### Selecting from films that contain oxygen by electron affinity

Our target is an electron affinity of 0.72 eV, with a tolerance of 0.10 eV, somewhere among 12 films that contain oxygen. We calculate the candidates one by one with rSCAN in VASP 6.6.1. Before these calculations, the structures had been relaxed with PBE.

We start from the band gap of the candidates, taken from earlier calculations and collected in the table below.

| candidate | crystal structure | film | band gap (eV) |
|---|---|---|---|
| MgZnO2(11-20) | R-3m | 9.1 Å | 1.5 |
| ZrHfSeO3(010) | – | 10 Å, Se at the surface | 2.2 |
| Li2NbSbO6(11-20) | R-3 | 10.4 Å | 2.5 |
| In2Si2O7(110) | C2/m | 15.7 Å | 2.7 |
| TaAlO4(110) | I4_1md | 9.2 Å | 3.5 |
| TiSiO4(010) | Cmmm | 12.7 Å | 1.4 |
| BaWO4(001) | I4_1/a | 9.7 Å | 4.8 |
| LiBO2(110) | I-42d | 6.0 Å | 6.1 |
| SiGeO4(100) | Cmmm | 6.1 Å | 3.7 |
| ZrO2(100) | I4_1/amd | 10.1 Å | 4.2 |
| HfTiO4(100) | I-4m2 | 7.8 Å | 3.3 |
| SnSiO4(100) | P2_1 | 9.3 Å | 3.0 |

For films that contain oxygen, earlier results suggest that the electron affinity is mostly smaller when the band gap is larger. The choice of candidates follows this trend.

1. We start with In2Si2O7(110), which gives 4.92 eV.
2. The target lies below this result, so the search continues with LiBO2(110), which has a larger band gap of 6.1 eV. It yields 0.75 eV.

Its result is within the tolerance, so the search stops here with this crystal as the answer.